# Finding the thickness of a film with (001) faces that gives TiSiGe (C2/c) its desired mean nearest-neighbour distance

At which thickness of a film with (001) faces does the mean nearest-neighbour distance of TiSiGe (C2/c) reach 2.594 Å, within 0.002 Å? Calculations with SevenNet-l3i5 in SevenNet 0.13.0 are used to answer this question. Calculations are available only at the following settings: 4.4, 6.5, 8.7 and 10.9 Å.

The first run, at 6.5 Å, gives 2.605 Å. Because the value is above the target and its trend is not yet known, the next run is placed at 4.4 Å. It gives 2.635 Å.

The last step went the wrong way, so the next run is at 10.9 Å, on the other side. It gives 2.585 Å. As the target lies between the outcomes at 6.5 Å and 10.9 Å, the following calculation is placed at 8.7 Å, and it returns 2.594 Å. The result falls within the tolerance, which concludes the search.